Calculations with PBE in GPAW locate the share of Nb replaced by Hf at which the lattice parameter c of Nb4AsP3 (C2) comes to 4.8098 Å, accepting a deviation of 0.0020 Å. We compute this quantity only at 0, 6.25, 12.5 and 25 %.

A first calculation at 0 % gives 4.7754 Å.

The search starts at one end of the range, where the value turns out too low. The remaining settings all lie on one side, and the run with 6.25 % returns 4.7841 Å.

A linear estimate from the last two runs puts the target near 24.7 %, so we run at 25 %, the closest available setting, and obtain 4.8100 Å.

The result meets the tolerance, and no further runs are needed.